Out of 13 films that contain silicon, which one comes to a work function of 1.88 eV, within 0.07 eV? We check the candidates one after another with PBEsol in GPAW 26.7.0.

We can start from earlier results, which give the following values of mean nearest-neighbour distance for the candidates.

| candidate | crystal structure | film | mean nearest-neighbour distance (Å) |
|---|---|---|---|
| TiSi2(010) | Fddd | 4.1 Å | 2.46 |
| WMoSi4(110) | P4/mmm | 9.0 Å | 2.53 |
| CoNiSiGe(110) | Pmm2 | 4.4 Å | 2.31 |
| CsSi(001) | Cmcm | 9.7 Å | 2.94 |
| Si2Ge2SnC(100) | I-4m2 | 7.3 Å | 2.24 |
| CoCuSi2(010) | Pmc2_1 | 5.7 Å | 2.31 |
| TaW2Si4Ge2(010) | Cm | 4.6 Å | 2.53 |
| MoSiC2(11-20) | R3m | 6.2 Å | 1.88 |
| TaAlSi(001) | – | 8 Å, Al at the surface | 2.67 |
| CoRuSiGe(110) | P4mm | 8.8 Å | 2.33 |
| NiSi(010) | Pmmn | 4.9 Å | 2.30 |
| Si3GeC2(100) | I-4m2 | 9.8 Å | 1.96 |
| ZrTiSi4(010) | Amm2 | 5.4 Å | 2.51 |

Among films that contain silicon, a larger mean nearest-neighbour distance has mostly gone together with a smaller work function in earlier results. That helps decide which candidate to try.

Si2Ge2SnC(100) goes first, and its work function comes out at 4.84 eV. That is too high, so the next pick has a larger mean nearest-neighbour distance: CsSi(001), at 2.94 Å. It gives 1.90 eV. That matches the target of 1.88 eV, so this crystal is the one the search was after.